### Screening crystals of space group P4/mbm for a target band gap

The aim of this search is to find which of 8 crystals of space group P4/mbm has a band gap of 3.35 eV, within 0.20 eV. The band gap is calculated for one candidate at a time with r2SCAN in VASP. All calculations start from structures that had previously been relaxed with PBE. The search can draw on the mean atomic mass, which is known for each candidate and listed below.

```
candidate  mean atomic mass (u)
La2InNi2                  102.0
K2HCl                      28.7
Rb2HCl                     51.8
Tl2HCl                    111.3
Hf2Ni2Sn                  118.6
Mg2Ni2Sn                   56.9
Ga2Ni2Sn                   75.1
Sr2TiIrO6                  51.1
```

For crystals of space group P4/mbm, a higher mean atomic mass has mostly been accompanied by a smaller band gap in earlier results. This relation is used to direct the search.

The search started from Ga2Ni2Sn, for which the calculated band gap is 0.00 eV. Because the result is too low, a candidate with a lower mean atomic mass followed, namely K2HCl with 28.7 u. The calculated value is 3.89 eV. As the value is too high, the search moved to a higher mean atomic mass, taking Rb2HCl (51.8 u). The outcome was 3.82 eV. The result lies above the target. Accordingly, Mg2Ni2Sn was selected, whose mean atomic mass of 56.9 u is higher. Its calculation yielded 0.00 eV. After four runs, the search is closed without a suitable crystal. The results obtained, read together with the guiding rule, place the required mean atomic mass between 51.8 u and 56.9 u. No untried candidate lies within these bounds. The nearest value recorded was 3.82 eV, for Rb2HCl.